### Sr2ZnWO6 (Fm-3m) and the pressure needed for a target band gap

We look for the pressure that brings the band gap of Sr2ZnWO6 (Fm-3m) to 2.97 eV, within 0.01 eV, using PBE calculations in FLEUR MaX-R8.1. Only the settings 0, 2, 4 and 8 GPa are available for calculation.

A first calculation at 4 GPa yields 2.91 eV. The value falls short, but a single point gives no direction. A second run at 0 GPa yields 2.97 eV. This one is within the tolerance, and the search finishes.